Which of the elemental crystals has the wanted elastic constant C11

Among 11 elemental crystals, one with an elastic constant C11 of 148.24 GPa, within 20.00 GPa, is wanted. Calculations with AM05 in VASP 6.6.1 treat one candidate at a time.

The mean nearest-neighbour distance of each candidate has been calculated before. The table that follows reports these results.

```
candidate     mean nearest-neighbour distance (Å)
K (fcc)                                      4.72
Ag (fcc)                                     2.87
Pt (fcc)                                     2.76
Co (hcp)                                     2.43
Ge (diamond)                                 2.47
Sb (Pm-3m)                                   3.06
Ru (fcc)                                     2.66
Ca (fcc)                                     3.88
Rb (bcc)                                     4.91
Rh (fcc)                                     2.67
Ga (fcc)                                     2.92
```

Among elemental crystals, a larger mean nearest-neighbour distance has in earlier results mostly gone together with a lower elastic constant C11. The search draws on this tendency. The first candidate is Rb. Its elastic constant C11 comes out as 3.01 GPa. Since the value is too low, the next candidate should have a smaller mean nearest-neighbour distance. For Ca (3.88 Å), the result is 22.60 GPa. The value lies below the target. A smaller mean nearest-neighbour distance is called for, and Sb, at 3.06 Å, gives 156.44 GPa. With this result the target is met within the tolerance. This crystal is the answer, and the search took three runs.